Which of 15 crystals that contain lithium has a density of 4.77 g/cm³, within 0.20 g/cm³? The density is calculated for one candidate at a time with SevenNet-0+D3(BJ) in SevenNet 0.13.0.

The following table gives the mean atomic mass of every candidate, which is known in advance.

\begin{tabular}{lrr}
\hline
candidate & structure & mean atomic mass (u) \\
\hline
LiLuF4 & I4\_1/a & 43.0 \\
LiGeBO4 & I-4 & 22.1 \\
LiGaBr4 & Cmmm & 66.0 \\
LiBr & wurtzite & 43.4 \\
Li6Hf2O7 & C2/c & 34.0 \\
CsLiTeO4 & I-4 & 47.3 \\
Na5Li3F8 & I4/mmm & 18.0 \\
BaLiH3 & cubic perovskite & 29.5 \\
Li3AlMo2As2O14 & P-1 & 27.9 \\
LiI & rock salt & 66.9 \\
LiTaO2 & P6\_3/mmc & 55.0 \\
LiLuF4 & P2/c & 43.0 \\
Li2SiO3 & Cmc2\_1 & 15.0 \\
Li3PS4 & I-42m & 22.5 \\
LiAgAu2I8 & P-1 & 127.0 \\
\hline
\end{tabular}

Previous results for crystals that contain lithium point to a common trend, in which candidates with a higher mean atomic mass mostly have a higher density. This trend is used to pick the next candidate.

1. The first calculation is for Li2SiO3. Its density comes out as 2.55 g/cm³.
2. The last result falls short of the target, so LiBr is calculated next, with a higher mean atomic mass of 43.4 u. It gives 2.96 g/cm³.
3. Since the value is too low, a candidate with a higher mean atomic mass is chosen next. This is LiI, whose mean atomic mass is 66.9 u, and its result is 4.41 g/cm³.
4. The result is below the target. The search therefore moves to a crystal with a higher mean atomic mass, LiAgAu2I8 (127.0 u), which gives 6.59 g/cm³.

At this point the workflow stops. The rule used to choose candidates, together with the results gathered, places the wanted mean atomic mass between 66.9 u and 127.0 u. None of the candidates not yet computed has a value in that interval, so no further run is started. The nearest result was that of LiI, 4.41 g/cm³.